## A worked example: share of Ti replaced by Zr and the mean nearest-neighbour distance of TiO2 (I4_1/amd)

The task is to find the share of Ti replaced by Zr at which TiO2 (I4_1/amd) has a mean nearest-neighbour distance of 1.957 Å. A result within 0.002 Å counts. We use MACE-MPA-0 in MACE. Our choice is limited to 0, 25, 50, 75 and 100 %. Any other setting is outside what we can compute.

We start at 75 %. The result is 2.042 Å. The value is above the target. With a single point we cannot yet see the direction. We try 50 %. The result is 2.014 Å.

The last step went the right way, but not far enough. So we go further, to 25 %. It gives 1.963 Å. Right direction, too small a step. We continue to 0 %. There the value is 1.958 Å. That is within the tolerance, so the search ends.